Among 13 crystals of three elements, we look for one whose minimum direct gap comes to 2.797 eV within 0.100 eV, calculating the minimum direct gap with PBE in Quantum ESPRESSO 7.5 for one candidate after another. For each of the candidates, the formation energy has been determined in previous calculations. The values are as follows.

| candidate | structure | formation energy (eV/atom) |
|---|---|---|
| AgAuF4 | I4/mcm | -1.1124 |
| Zn7CdTe8 | R3m | -0.4481 |
| Mg3Se2S | P3m1 | -1.3015 |
| SiGe6O8 | P6_3mc | -1.4610 |
| K5LiF6 | P-3m1 | -2.6808 |
| NaYS2 | R-3m | -1.8765 |
| Lu4Se3O3 | Cm | -2.7021 |
| Ca2PbBr6 | P-3m1 | -1.7107 |
| MgHgSe2 | R3m | -0.7103 |
| Si5GeC6 | P3m1 | -0.1537 |
| TiSiO4 | F-43m | -2.8964 |
| Ga5AsP4 | Imm2 | -0.4086 |
| Tl3SbTe3 | R3m | -0.2205 |

Earlier results for crystals of three elements show that those with a higher formation energy mostly have a smaller minimum direct gap. This guides the choice among the candidates.

1. Taking Ga5AsP4 as the first candidate, we obtain a minimum direct gap of 1.213 eV.
2. Since the result falls short of the target, we turn to a lower formation energy and take Mg3Se2S, with -1.3015 eV/atom, which gives 2.584 eV.
3. The last two results, read as a straight line, place the target at a formation energy of about -1.4402 eV/atom. This points to SiGe6O8, the nearest of the remaining candidates at -1.4610 eV/atom, which gives 2.802 eV.

With this value inside the tolerance, the crystal in question has been found.